Which pressure gives Ta3NbO10 (Amm2) a minimum direct gap of 2.64 eV, allowing 0.02 eV? The answer comes from calculations with WC, run in GPAW. All calculations start from structures that had been relaxed with PBEsol. Runs can only be done at 0, 1.5, 3 and 4.5 GPa. Nothing in between is available.

Starting at 0 GPa, the calculation returns 2.49 eV.

Run 1 was at an end of the available range. The value was too low. The search continues on the one remaining side. Setting 3 GPa gives 2.78 eV.

A straight line through the last two runs reaches the target at about 1.6 GPa. The nearest available setting is 1.5 GPa, which gives 2.63 eV.

This meets the tolerance, which ends the search after three runs.